The target is a maximum zone-centre phonon frequency without LO shift of 905.9 cm⁻¹ for SiO2 (I4_1/amd), within 1.0 cm⁻¹. To find the strain along [001] under uniaxial stress that gives it, runs with PBEsol in Quantum ESPRESSO were made. Runs are restricted to -2, -1, 0, +1 and +2 %, and no intermediate settings can be computed.

With the first setting, 0 %, the value is 917.4 cm⁻¹. One run leaves the direction open, and the value is too high. The second run, at +2 %, gives 927.2 cm⁻¹. A straight line through the last two runs reaches the target at about -2.3 %. The nearest available setting is -2 %, which gives 906.2 cm⁻¹. With this, the search is complete after three runs.